**Matching a wanted band gap among crystals that contain gallium**

Using r2SCAN in the unnamed plane-wave code, I searched 12 crystals that contain gallium for a band gap of 0.56 eV, within 0.10 eV, one calculation at a time. I started from earlier calculations, which provide the volume per atom of every candidate, as listed below.

\begin{tabular}{lrr}
\hline
candidate & structure & volume per atom (Å³) \\
\hline
AlGaO3 & Cc & 13.8 \\
ScAl2GaO6 & R3 & 9.5 \\
Al3GaSb3P & Pm & 26.8 \\
AlGa2BP4 & Pm & 18.0 \\
GaIn4P5 & R3m & 24.7 \\
ScAl2Ga3N6 & P3m1 & 11.5 \\
Ga3AlAs4 & R3m & 22.8 \\
AlGa2In3As6 & C222 & 25.5 \\
AlGaAsP & Pmm2 & 21.6 \\
YGa2N3 & P2\_1/m & 13.0 \\
Sc4AlGaIn4N10 & Pm & 11.4 \\
AlGaCu2Se2S2 & C2 & 20.0 \\
\hline
\end{tabular}

For crystals that contain gallium, earlier results show a clear tendency: a larger volume per atom mostly comes with a smaller band gap. I let this guide the choice. I began with Sc4AlGaIn4N10 and got 2.18 eV. The result is above the target, so I picked AlGa2BP4, whose volume per atom is larger at 18.0 Å³. It gives 1.02 eV. A linear estimate points to a volume per atom of roughly 20.6 Å³. Among the remaining crystals, AlGaCu2Se2S2 is closest at 20.0 Å³, and its result is 1.34 eV. Against the rule of thumb, the result for AlGaCu2Se2S2 drifted away from the target. The volume per atom alone does not decide, and I went on. Since the value is too high, I chose Ga3AlAs4, with a volume per atom of 22.8 Å³, which is larger. The result is 1.17 eV. Since the value is too high, I chose AlGa2In3As6, with a volume per atom of 25.5 Å³, which is larger. The result is 0.60 eV. That meets the target of 0.56 eV, so this crystal is the one.